ZrSnS4 (P2/m): share of S replaced by P needed for a chosen lattice parameter c

For ZrSnS4 (P2/m), the share of S replaced by P is varied until the lattice parameter c is 6.519 Å within 0.009 Å. Each run is a PBE+D3(BJ) calculation in VASP. Calculations are available at 0, 6.25, 12.5 and 25 % and at no other settings.

Starting at 12.5 %: 6.539 Å.
That is too high, and one run does not show which way to go, so a second run is made at 6.25 %. It gives 6.517 Å.
Close enough to 6.519 Å, and the search stops here.